For YAs (rock salt), I searched for the share of As replaced by P that gives a Debye temperature of 355.72 K, within 4.00 K. The runs used PBEsol in VASP. The runs are limited to 0, 25, 50, 75 and 100 %.

At 25 %, the first result is 372.60 K. That lies above the target. A second run at 75 % was needed to find the direction. It gives 413.28 K. From the last two runs, a linear estimate gives about 4 %. The closest available choice is 0 %. The result there is 353.06 K. That result meets the target within the tolerance. No further runs are needed.